Sought is the share of As replaced by P that brings the transverse speed of sound of AlGaIn2As4 (Cm) to 2.38 km/s, to within 0.03 km/s, as calculated with PET-OMAD-S in UPET. Only the following settings are available: 0, 25, 75 and 100 %.

Starting at 100 %, the result is 2.92 km/s.

Result of the first run: too high, at an extreme setting. That leaves the settings on one side only. Next: 75 %, which gives 2.75 km/s.

Drawing a straight line through the last two results puts the target at about 21 %, so 25 % is run next and gives 2.49 km/s.

By a linear estimate from the last two runs, the target lies near 4 %. The closest setting available, 0 %, gives 2.38 km/s.

That result is close enough to the target of 2.38 km/s, and the search stops after four runs.